Density across crystals of space group P3m1 that contain nitrogen: locating a wanted value

This search goes through 9 crystals of space group P3m1 that contain nitrogen to find one whose density is 5.47 g/cm³, within 0.06 g/cm³. Candidates are run one at a time with r2SCAN+D4 in the unnamed code. For every candidate, the mean atomic mass is known beforehand and given below.

| candidate | mean atomic mass (u) |
|---|---|
| Ga2PN | 46.1 |
| InAlN2 | 42.5 |
| In6AsPN4 | 70.9 |
| In3P2N | 70.1 |
| Al6AsPN4 | 27.0 |
| GaIn2N3 | 56.9 |
| Ga5InN6 | 45.6 |
| GaAlN2 | 31.2 |
| Ga6AsPN4 | 48.4 |

Earlier results for crystals of space group P3m1 that contain nitrogen show that those with a higher mean atomic mass mostly have a higher density. This guides which candidate to try next. Our first calculation, for GaIn2N3, gives a density of 6.72 g/cm³. The result is above the target. We move to a crystal with a lower mean atomic mass, GaAlN2 at 31.2 u, and obtain 4.79 g/cm³. The linear estimate from the last two results is a mean atomic mass of about 40.3 u. We take InAlN2, the nearest candidate left with 42.5 u, and obtain 5.50 g/cm³. Since this matches 5.47 g/cm³ within the tolerance, the search ends with this crystal.